### The density of states near the Fermi level of CoNiO2 (R-3m) as a function of biaxial strain in the (0001) plane: locating a target value

For CoNiO2 (R-3m), we look for the biaxial strain in the (0001) plane that gives a density of states near the Fermi level of 0.51 states/eV per atom, accepting a deviation of 0.01 states/eV per atom. The runs are done with VASP 6.6.1 at the PBE level. Keep in mind that calculations are possible at -3.6, -2.4, -1.2 and 0 % and at no other settings.

We start at 0 % and obtain 0.68 states/eV per atom. The first run used a setting at one end of the available range, and its result came out too high. Only settings on one side are left to try, so the next run uses -1.2 %. It gives 0.62 states/eV per atom. A straight line through the last two runs reaches the target at about -3.4 %. The nearest available setting is -3.6 %, which gives 0.51 states/eV per atom. The target is reached within the tolerance after three runs, and the search is complete.